Tuning the lattice parameter c of Ta2Nb2CN3 (P4/mmm) by pressure

The target is a lattice parameter c of 4.388 Å for Ta2Nb2CN3 (P4/mmm), with a tolerance of 0.002 Å. The setting varied is pressure, and each point is calculated with r2SCAN in VASP. No settings other than 0, 2, 4, 6 and 8 GPa can be run.

We start at 0 GPa and obtain 4.421 Å. The value so far is too high. Since pressure usually shortens the lattice parameters, the next run uses 2 GPa, which gives 4.413 Å. A straight line through the two latest results crosses the target at roughly 8.3 GPa. With 8 GPa as the nearest available setting, the run gives 4.388 Å. The tolerance is met, and the search concludes.